Task: among 9 crystals of space group P-3m1 that contain tellurium, find one whose lattice parameter a is 4.4269 Å, within 0.0400 Å. The lattice parameter a comes from PET-OMat-S+D3(BJ) calculations in UPET, done one at a time. The known mean atomic masses of the candidates are listed below.

<table>
<tr><th>candidate</th><th>mean atomic mass (u)</th></tr>
<tr><td>W2TeSe3</td><td>122.03</td></tr>
<tr><td>MoTeS</td><td>85.20</td></tr>
<tr><td>GaInTe2</td><td>109.94</td></tr>
<tr><td>Bi3Te2S</td><td>152.37</td></tr>
<tr><td>Bi3TeSe2</td><td>152.08</td></tr>
<tr><td>BiTe</td><td>168.29</td></tr>
<tr><td>W2Te3Se</td><td>138.24</td></tr>
<tr><td>Mo2TeSe3</td><td>92.74</td></tr>
<tr><td>Mg2In2Te2S3</td><td>69.96</td></tr>
</table>

Previous results for crystals of space group P-3m1 that contain tellurium suggest a link: a higher mean atomic mass mostly comes with a larger lattice parameter a. The choice of candidates follows this. The search starts with MoTeS, which gives 3.3171 Å. Since the value is too low, BiTe is chosen next for its higher mean atomic mass, 168.29 u. It gives 4.4272 Å. This is the crystal the search was aiming for.